# Finding a crystal with a set density among crystals that contain antimony

We searched 11 crystals that contain antimony for a density of 6.25 g/cm³ within 0.10 g/cm³, running MACE-MPA-0 in MACE 0.3.16 on one candidate at a time. The known mean atomic mass of all candidates is given below.

```
candidate,structure,mean atomic mass (u)
GaB3Sb3P,R3m,62.30
AlSb3As2P2,Pmm2,75.51
AlIn5Sb6,Cm,110.97
Al12BiSb4AsP6,Cm,53.36
Ga5Sb3As2,R3m,86.37
Ta3SbS10,P4mm,70.37
In3SbAs2,Imm2,102.68
Y4BiSbS4,P4/mmm,81.46
Ge2BiSbTe5,Cm,123.78
Al2Ga3InSb4As2,C2,84.57
TmSb,rock salt,145.34
```

In earlier results for crystals that contain antimony, the density was mostly higher when the mean atomic mass was higher. The candidates were chosen with this in mind.

The first candidate was GaB3Sb3P, with a density of 5.52 g/cm³. Since the result was too low, we chose AlSb3As2P2, with a higher mean atomic mass of 75.51 u. It gave 5.10 g/cm³. Contrary to the rule of thumb, AlSb3As2P2 took the result further from the target. The mean atomic mass alone did not decide the outcome, and we continued. To bring the value up, we picked In3SbAs2, with a higher mean atomic mass of 102.68 u, and obtained 5.37 g/cm³. The value fell short of the target, so we moved to a higher mean atomic mass and took Ge2BiSbTe5 (123.78 u), which gave 6.20 g/cm³. This was the crystal the search had been looking for, found after four runs.